**Matching of a target band gap within a set of crystals that contain zinc**

Which of 11 crystals that contain zinc has a band gap of 0.404 eV, to within 0.100 eV, is determined by calculating one candidate after another with PBEsol in SIESTA. The crystal structures were relaxed beforehand with PBE.

The mean atomic mass of each candidate is already known and is listed in the following table.

```
candidate    structure  mean atomic mass (u)
Zn2Cd3Se3S2         Cm                  76.9
Zn3TlPt3Sn        Amm2                 138.1
ZnNiO2            R-3m                  39.0
ScZnGaO4          Imma                  34.9
Nb3Zn4W3          Amm2                 109.2
Zn2Ga2CdO6         R3m                  43.5
Mg5ZnO6           P31m                  23.6
Mg2ZnCdO4           Cm                  36.3
Zn2In2CdO6         R3m                  51.7
ZnCd5Se5S           Pm                  87.9
ZnBe2Al2Ni          Pm                  32.7
```

Candidates were chosen with reference to earlier results for crystals that contain zinc, which show that a higher mean atomic mass mostly goes with a smaller band gap.

For Mg2ZnCdO4, the first candidate, the band gap is calculated to be 1.117 eV. This result is too high, so a crystal with a higher mean atomic mass is taken next: Zn2In2CdO6, with a mean atomic mass of 51.7 u. It gives 0.442 eV. As this value lies within the tolerance of the target, the search among the crystals was concluded with this candidate.